### Candidates among crystals that contain scandium with a prescribed elastic constant C11

Among 11 crystals that contain scandium, one with an elastic constant C11 of 347.63 GPa, within 9.00 GPa, was searched for by calculating candidates one by one with r2SCAN in VASP 6.6.1. The formation energy of each candidate, known from earlier calculations, is listed in the following table.

| candidate | structure | formation energy (eV/atom) |
|---|---|---|
| ScPtSb | half-Heusler | -1.32 |
| Sc3InO | Pm-3m | -1.64 |
| Sc3AlO | Pm-3m | -1.59 |
| Sc2AlN3 | P-3m1 | -1.90 |
| LaScO3 | cubic perovskite | -3.69 |
| Sc3GaH12 | R-3m | -0.11 |
| YSc2N3 | P-3m1 | -2.10 |
| YSc2AlN4 | R-3m | -1.85 |
| Sc3InN | Pm-3m | -1.30 |
| ScAl2N3 | I-4m2 | -1.65 |
| ScN | rock salt | -2.22 |

Earlier results for crystals that contain scandium show that those with a higher formation energy mostly have a lower elastic constant C11, and this trend guided the choice of candidates.

Starting with Sc3GaH12, we obtain an elastic constant C11 of 55.45 GPa. The result falls short of the target. Moving to a lower formation energy, we calculated YSc2N3 (-2.10 eV/atom) and obtained 387.80 GPa. From the last two results, a straight line meets the target at a formation energy of roughly -1.86 eV/atom. Among those left, YSc2AlN4 is nearest with -1.85 eV/atom, and its result is 385.86 GPa. Being too high, the value calls for a higher formation energy. For Sc3AlO, with -1.59 eV/atom, the result is 193.23 GPa. Next, ScAl2N3 was chosen for its lower formation energy of -1.65 eV/atom, since the previous value was too low. It yields 350.59 GPa. Accordingly, this is the crystal being sought, found after five runs.